This search asks which pressure gives Pt (fcc) a density of 21.358 g/cm³, with a tolerance of 0.060 g/cm³. The answer comes from a series of calculations with r2SCAN in GPAW. Only 0, 4, 8 and 16 GPa are available as settings for the runs, and any answer must be chosen from among them.

At 16 GPa, the starting point of the search, the result is 22.173 g/cm³. Since the result so far is too high and since pressure raises the density, the sensible next step is 8 GPa. Running it gives 21.637 g/cm³.

The last two runs define a straight line that crosses the target at around 3.8 GPa. At 4 GPa, the closest setting to that, the result is 21.349 g/cm³. This is close enough to 21.358 g/cm³ to count as a match, so no further runs are needed. In total we made three runs.